I ask at which biaxial strain in the (0001) plane the volume per atom of TiAs (NiAs type) reaches 17.52 Å³, within 0.03 Å³, and answer this with PET-MAD-S 1.6 calculations in UPET. I could only run calculations at -0.8, 0, +0.8 and +1.6 %, so the answer is restricted to these settings.

I begin at 0 %, where I find 17.69 Å³. At this point my result was too high. It is known that stretching a crystal usually gives it more volume, so the next setting I chose was -0.8 %, and it yielded 17.52 Å³. This is close enough to 17.52 Å³ to meet the tolerance, and I stopped there.